We calculate the minimum direct gap of 12 crystals of three elements one by one with RPBE+D3 in VASP until one reaches 1.835 eV within 0.100 eV. Previous calculations already determine the volume per atom for every candidate, which the table summarises.

| candidate | volume per atom (Å³) |
|---|---|
| MgSnO2 (P4mm) | 17.01 |
| Mg3ZnO4 (R-3m) | 9.74 |
| CaLiBi (P4/nmm) | 26.90 |
| InBP2 (P-4m2) | 17.88 |
| AlInP2 (Pmn2_1) | 23.15 |
| BiBrO (P4/nmm) | 21.91 |
| GaAlAs2 (R3m) | 23.28 |
| Cd3HgS4 (P-43m) | 25.79 |
| BiClO (P4/nmm) | 19.61 |
| BiIO (P4/nmm) | 25.64 |
| InAlSb2 (P-4m2) | 32.64 |
| Cd3HgTe4 (P-43m) | 35.89 |

Earlier results establish a rule that holds for crystals of three elements: as the volume per atom rises, the minimum direct gap mostly falls. This rule steers the search. The first candidate is InBP2, and its minimum direct gap comes out as 0.520 eV. This is too low, so we turn to a crystal with a smaller volume per atom: Mg3ZnO4, with 9.74 Å³, which gives 3.206 eV. A linear estimate from the last two results places the target near a volume per atom of 13.89 Å³. The nearest remaining candidate is MgSnO2 (17.01 Å³), which yields 1.873 eV. This crystal is the one the search looks for, so it ends here.